Among 12 crystals of space group Pm that contain selenium, the one with a band gap of 2.708 eV, within 0.100 eV, is sought. The band gap is calculated for one candidate at a time, with LAK in VASP. A separate method, r2SCAN, was used earlier to relax the structures. The mean atomic mass is already known for each candidate. It is listed below.

```
candidate	mean atomic mass (u)
Mg5ZnTeSe3S2	51.29
AlInAg2Se4	84.18
MgZn5TeSe3S2	64.99
Zn6TeSe3S2	68.41
Mg3Zn5Se8	64.47
Nb2Mo2Se3S3	71.08
Nb2Mo2SeS5	61.70
Nb2Mo2Se5S	80.46
Mg6TeSe3S2	47.87
TaNbSe5	95.53
Cd4Te2SeS	101.98
Mg3Zn3TeSe3S2	58.14
```

For crystals of space group Pm that contain selenium, earlier results indicate that a higher mean atomic mass mostly goes with a smaller band gap. The candidates are chosen with this in mind.

1. The first candidate is Nb2Mo2SeS5. Its band gap comes out as 0.000 eV.
2. Too low a value is found. Next comes Mg5ZnTeSe3S2, whose mean atomic mass is lower, at 51.29 u. The result is 2.424 eV.
3. From a straight line through the last two results, about 50.07 u is expected for the mean atomic mass. Mg6TeSe3S2 is nearest among those left, with 47.87 u. It gives 2.756 eV.

This crystal meets the requirement. The search is finished after three runs.